Target: band gap of SiO2 (P6_322) at 5.38 eV ± 0.01 eV. Variable: biaxial strain in the (11-20) plane. Method PBE, program unnamed. Runs are available only at -0.75, 0, +0.75 and +1.5 %.

Start at 0 %. Result: 5.45 eV. To see which way to go from a value that is too high, run at +0.75 %. It gives 5.42 eV. From a linear fit to the last two runs, target near +1.75 %. Closest setting +1.5 % gives 5.38 eV. That meets the tolerance. No further runs needed.